**Searching crystals of three elements for a target effective hole mass**

Which of 15 crystals of three elements has an effective hole mass of 1.4 mₑ, within 0.1 mₑ? To find out, we calculate the effective hole mass with r2SCAN in VASP 6.6.1 for one candidate after another. Before these calculations, all structures had been relaxed with LDA. We already have the minimum direct gap of every candidate from earlier calculations. These values are:

```json
[
  {"candidate": "Sc2SeO2 (I-4m2)", "minimum direct gap (eV)": 1.294},
  {"candidate": "ScTaO4 (P-4m2)", "minimum direct gap (eV)": 3.465},
  {"candidate": "Mg3ZnSe4 (P4/mmm)", "minimum direct gap (eV)": 1.384},
  {"candidate": "BiSeBr (Pnma)", "minimum direct gap (eV)": 1.963},
  {"candidate": "Ga2AsP (P3m1)", "minimum direct gap (eV)": 1.130},
  {"candidate": "SrSnS2 (P2_1/c)", "minimum direct gap (eV)": 1.526},
  {"candidate": "Sc2SeS2 (I-4m2)", "minimum direct gap (eV)": 0.832},
  {"candidate": "Li2SO (P6_3mc)", "minimum direct gap (eV)": 0.314},
  {"candidate": "YTaO4 (I-4m2)", "minimum direct gap (eV)": 3.600},
  {"candidate": "ScNbO4 (P-4m2)", "minimum direct gap (eV)": 2.672},
  {"candidate": "ScAlO3 (R3c)", "minimum direct gap (eV)": 5.548},
  {"candidate": "In3As2P (Imm2)", "minimum direct gap (eV)": 0.629},
  {"candidate": "SiTe2O6 (P2_1/c)", "minimum direct gap (eV)": 4.178},
  {"candidate": "GaIn2Sb3 (Imm2)", "minimum direct gap (eV)": 0.302},
  {"candidate": "MgSiO3 (C2/m)", "minimum direct gap (eV)": 5.859}
]
```

The choice is guided by what earlier results show for crystals of three elements: where the minimum direct gap is larger, the effective hole mass is mostly larger as well.

The first candidate is GaIn2Sb3, whose effective hole mass comes out at 0.1 mₑ. The value lies below the target. The next candidate, ScTaO4, has a larger minimum direct gap of 3.465 eV and yields 1.2 mₑ. From a linear estimate based on the last two results, the target should lie at a minimum direct gap of roughly 4.040 eV. We take SiTe2O6, whose minimum direct gap of 4.178 eV is nearest, and get 1.5 mₑ. This crystal is the one the search was for. It took three runs to find it.